### The biaxial strain in the (001) plane at which AlInAsN (Pmm2) reaches a target strain normal to the plane

At which biaxial strain in the (001) plane does the strain normal to the plane of AlInAsN (Pmm2) reach -1.634 %, within 0.200 %? PBE calculations in VASP answer this. Only -1.5, -0.75, +0.75 and +1.5 % are available as settings for the runs.

A first run at -0.75 % returns 0.774 %. We know that a crystal that is stretched in a plane usually gets thinner across it. With the current value too high, this points to +0.75 %, which yields -0.788 %. The last two runs, joined by a straight line, reach the target near +1.56 %. The run at +1.5 %, the nearest setting, returns -1.587 %. This matches the target -1.634 % within the tolerance, so no further run is needed. The search uses three runs.

The following table collects the runs in the sequence in which they are carried out.

```
strain (%)  normal strain (%)
-0.75                   0.774
0.75                   -0.788
1.5                    -1.587
```